**Matching a prescribed maximum zone-centre phonon frequency without LO shift within a set of crystals of space group R3m**

Aim: a crystal among 13 crystals of space group R3m with a maximum zone-centre phonon frequency without LO shift of 181 cm⁻¹, within 20 cm⁻¹. Method: PBEsol in the unnamed plane-wave code, one candidate at a time.

The table below lists the mean nearest-neighbour distance of each candidate, taken from earlier calculations.

| candidate | mean nearest-neighbour distance (Å) |
|---|---|
| TaWC | 2.1283 |
| CaB3C3 | 1.6710 |
| Al4GaAsP4 | 2.3728 |
| Si3Ge3Sn2C2 | 2.1999 |
| MgBe3SeS3 | 2.1624 |
| Cd5Se2S3 | 2.5427 |
| InSbAsN | 2.3649 |
| GaCuO2 | 1.8986 |
| ZnAlSbSe | 2.5065 |
| Si2GeSn | 2.4462 |
| Be3CdSeS3 | 2.1676 |
| GaBP2 | 2.0681 |
| Cd5Te2Se3 | 2.6662 |

Earlier results for crystals of space group R3m show that those with a larger mean nearest-neighbour distance mostly have a lower maximum zone-centre phonon frequency without LO shift. I use this to guide the choice of the next candidate.

I start with Si3Ge3Sn2C2. Its maximum zone-centre phonon frequency without LO shift comes out as 708 cm⁻¹. With the result above the target, I go to a larger mean nearest-neighbour distance and calculate Cd5Te2Se3 (2.6662 Å). It gives 190 cm⁻¹. Cd5Te2Se3 meets the target of 181 cm⁻¹ with 190 cm⁻¹. The search took two runs.